### Selecting by maximum zone-centre phonon frequency without LO shift among crystals of three elements

I sought, among 12 crystals of three elements, a crystal with a maximum zone-centre phonon frequency without LO shift of 184.22 cm⁻¹ within 20.00 cm⁻¹. The maximum zone-centre phonon frequency without LO shift was computed with PBEsol in GPAW, one candidate at a time.

I begin with the volume per atom of the candidates, known from earlier calculations and given in the table below.

| candidate | structure | volume per atom (Å³) |
|---|---|---|
| Hg4TeSe3 | Pmm2 | 30.4 |
| Li2AgSn | F-43m | 17.1 |
| MgHgS2 | P6_3mc | 24.1 |
| MgCdS2 | P-4m2 | 23.5 |
| NaIF2 | R-3m | 22.4 |
| RbBiSe2 | R-3m | 31.3 |
| CdPbSe2 | R-3m | 25.1 |
| Cd2TeSe | P3m1 | 30.9 |
| AlBP2 | P3m1 | 15.8 |
| Ca3BiN | Pm-3m | 22.9 |
| LaScO3 | P-3m1 | 13.4 |
| LiNbS3 | R-3 | 19.0 |

Among crystals of three elements, a larger volume per atom has mostly gone together with a lower maximum zone-centre phonon frequency without LO shift in earlier results, and I let this guide my choice.

A first calculation, for MgCdS2, gives 341.45 cm⁻¹.

Since the value exceeds the target, the next candidate should have a larger volume per atom. I chose Hg4TeSe3 (30.4 Å³) and obtained 168.59 cm⁻¹.

This is the crystal I was looking for, so the search ends here, after two runs.